Which pressure gives Au2S (Pn-3m) a minimum direct gap of 2.00 eV, within 0.01 eV? Runs with PBE in FLEUR settle it. Structures had been relaxed with r2SCAN before these calculations. Calculations can be done at 0, 1, 2 and 4 GPa and at no other setting.

The search starts at 0 GPa, with a result of 2.12 eV. Starting at the extreme setting left a value that is too high. Every remaining setting lies on one side. The next run uses 2 GPa and gives 2.01 eV. That result is close enough to 2.00 eV. The search stops after two runs.